## Tuning the density of CoSn (P6/mmm) by share of Co replaced by Fe

The question is at which share of Co replaced by Fe the density of CoSn (P6/mmm) equals 7.985 g/cm³, to within 0.030 g/cm³. It is answered by PET-OMat-S calculations carried out in UPET. Runs are available only at the following settings: 0, 33.3, 66.7 and 100 %.

The first run is made at 33.3 % and gives 8.338 g/cm³. The value is too high, and the direction of change is not yet known. A second run at 0 % gives 8.620 g/cm³. Assuming a linear dependence between the last two runs gives 75 %. The closest setting available, 66.7 %, yields 8.207 g/cm³. The change was in the right direction but too small. Continuing to 100 % gives 7.989 g/cm³. This meets the target within the tolerance, which concludes the search.